It is to be found which of 10 films that contain chlorine reaches an ionisation energy of 3.7 eV to within 0.2 eV. For this, HSE06 calculations in the unnamed plane-wave code are run on one candidate at a time. Prior to these calculations, all structures were relaxed with PBEsol.

The band gap of each candidate, as known from earlier calculations, is listed in the following table.

```
candidate           crystal structure                               film  band gap (eV)
Na3LiAgBr2Cl3(100)               Imm2                              6.0 Å            3.0
Cs2TiBr3Cl3(11-20)                R3m                             11.1 Å            2.9
LiCuBrCl(11-20)                  P3m1                              7.8 Å            4.1
Sr10N5Cl2F3(001)                    –            13 Å, Cl at the surface            2.2
CuCl(110)                 zinc blende                              5.6 Å            3.0
Cs3Rb3IBr2Cl3(100)               Cmm2                              8.7 Å            4.7
Cd2H2BrClO2(11-20)               P3m1                              5.5 Å            4.2
Ge3Cl(111)                          –  10 Å, H-capped, Cl at the surface            1.0
PbClF(100)                     P4/nmm                              4.1 Å            4.8
BaSrBiCl(110)                  P4/mmm                             13.2 Å            0.8
```

Among films that contain chlorine, a larger band gap has mostly been found together with a higher ionisation energy in earlier results. The choice of the next candidate is guided by this.

A first calculation was made for Ge3Cl(111), giving 6.4 eV. The last result lies above the target, which points to a crystal with a smaller band gap. BaSrBiCl(110), at 0.8 eV, produces 3.6 eV. This crystal is therefore taken to be the one sought, and the search is concluded after two runs.